### Finding a wanted net spin moment per atom among films that contain palladium

Among 13 films that contain palladium, one with a net spin moment per atom of 1.361 μB is sought. The tolerance is 0.050 μB. Candidates are calculated one after the other with PBE in Quantum ESPRESSO.

For each candidate, the density of states near the Fermi level is known from previous calculations. The table collects these values.

```
candidate      crystal structure                     film  DOS within 0.2 eV of the Fermi level (states/eV per atom)
NiAg2Pd(110)                Pmmm                    9.1 Å                                                       1.06
Co2Pd(10-10)           CdI2 type                    4.6 Å                                                       1.01
Ni3Pd(111)                     –   8 Å, Ni at the surface                                                       1.82
Co5Pd2(0001)                   –  14 Å, Pd at the surface                                                       1.05
Ni3Pd2(001)                 Immm                   20.3 Å                                                       1.71
CoPd(001)                  Fd-3m                    5.6 Å                                                       1.43
NiPdPt2(110)                Pmmm                    4.5 Å                                                       1.81
Ni2Pd(100)                  Immm                    6.6 Å                                                       1.88
FePd3(111)            Cu3Au type                    4.5 Å                                                       1.03
CoNi3Pd2(010)               Amm2                    5.6 Å                                                       1.50
FeCoPd(100)                 I4mm                    4.3 Å                                                       0.94
Fe3CoPd(0001)                  –   8 Å, Pd at the surface                                                       0.96
CoNiPd(100)                 I4mm                    3.9 Å                                                       1.35
```

The candidates are films that contain palladium. For such films that contain palladium, earlier results link a higher density of states near the Fermi level with a smaller net spin moment per atom in most cases. The choice relies on this link.

The opening candidate is Co5Pd2(0001), with a result of 1.283 μB. The value falls short. A lower density of states near the Fermi level should help. Co2Pd(10-10) has 1.01 states/eV per atom and gives 1.373 μB. This is the crystal sought. The search is complete.